Sought: a crystal, out of 16 crystals that contain nickel, whose density is within 0.20 g/cm³ of 10.15 g/cm³. Method: SevenNet-0. Program: SevenNet 0.13.0. One candidate per run. Each candidate is listed with its mean atomic mass, which is already known.

\begin{tabular}{lrr}
\hline
candidate & structure & mean atomic mass (u) \\
\hline
NiPdGe2 & P2\_1/m & 77.6 \\
Co3NiCu & R3m & 59.8 \\
NiPd2Sn & Pmmn & 97.6 \\
NiRuGe2 & P4/mmm & 76.3 \\
MnFeNi6 & Cmmm & 57.9 \\
Co4Ni & Immm & 58.9 \\
Ti2Ta2Co5Ni & P4/mmm & 81.1 \\
CoNiCu4Ag2 & P4/nmm & 73.4 \\
LuNi2B2C & I4/mmm & 54.3 \\
Co2Ni2RuSi10 & I4mm & 41.1 \\
Co3Ni5Si3Ge5 & Pm & 57.4 \\
Ti2NiSe2S2 & C2/m & 53.8 \\
Ni3PtSi4 & R3 & 60.4 \\
NiGe & P2\_13 & 65.7 \\
Ni3B & R-3c & 46.7 \\
In2Ni3Ag & I4mm & 85.6 \\
\hline
\end{tabular}

For crystals that contain nickel, earlier results indicate that the density is mostly higher when the mean atomic mass is higher. This is used to select candidates. First, LuNi2B2C is calculated, giving 8.54 g/cm³. The result is too low. NiGe, with a higher mean atomic mass of 65.7 u, follows and gives 8.38 g/cm³. With NiGe the result moved away from the target. The dependence on mean atomic mass is only approximate, and further candidates are tried. Since the result falls short of the target, the search turns to Ti2Ta2Co5Ni, whose mean atomic mass is higher, at 81.1 u. Its result is 10.22 g/cm³. This meets the target within the tolerance, and the search among the crystals ends here.